Among 12 films that contain magnesium, one with a surface energy of 0.8 J/m², within 0.1 J/m², is sought. Candidates are calculated one at a time with CHGNet 0.3.0 in the chgnet package.

Earlier calculations give the mean nearest-neighbour distance of each candidate, as listed below.

| candidate | crystal structure | film | mean nearest-neighbour distance (Å) |
|---|---|---|---|
| Mg3ZnCd2Te6(010) | Cm | 20.4 Å | 2.75 |
| MgSiO3(001) | Pnma | 4.8 Å | 1.78 |
| MgCoF4(010) | Cmmm | 13.2 Å | 2.00 |
| Sr2MgWO6(100) | I4/m | 11.0 Å | 2.03 |
| MgTa2O6(001) | P4_2/mnm | 9.2 Å | 1.90 |
| MgZnSe2(110) | P4/mmm | 13.6 Å | 2.62 |
| MgCd5SeS5(10-10) | P31m | 12.4 Å | 2.52 |
| MgAg3(111) | Cu3Au type | 4.8 Å | 2.87 |
| MgZn2CdO4(010) | Amm2 | 3.9 Å | 1.97 |
| MgCdTe2(11-20) | P3m1 | 4.6 Å | 2.72 |
| Mg3ZnO4(110) | P4/mmm | 4.2 Å | 2.11 |
| Mg5Te3Se2(100) | C2/m | 9.2 Å | 2.76 |

For films that contain magnesium, earlier results show that the surface energy is mostly lower when the mean nearest-neighbour distance is larger, so the next candidate is chosen with that in mind.

MgCdTe2(11-20) comes first. Its surface energy is 0.1 J/m².

Since the value is too low, Mg3ZnO4(110) follows, with its smaller mean nearest-neighbour distance of 2.11 Å. The result is 0.7 J/m².

This crystal is the one that was looked for, so the search ends here.